The aim is to find the biaxial strain in the (001) plane at which the minimum direct gap of MgSe (rock salt) reaches 2.3 eV, within 0.1 eV. This is determined by calculations with PBE in Elk 10.4.9. These calculations start from structures relaxed with a different method, PBEsol. Of all conceivable settings, runs are possible only at -1.2, 0, +1.2 and +2.4 %.

The first run, at −1.2 %, gave 2.7 eV. A value that was too high was obtained with the first run, which used an extreme setting. Settings on one side only are left to be tried. +1.2 % was run next and yielded 2.5 eV. Since the target was approached but not reached, the setting was taken further to +2.4 %, where 2.3 eV was obtained. This lies within the tolerance, and the search was completed.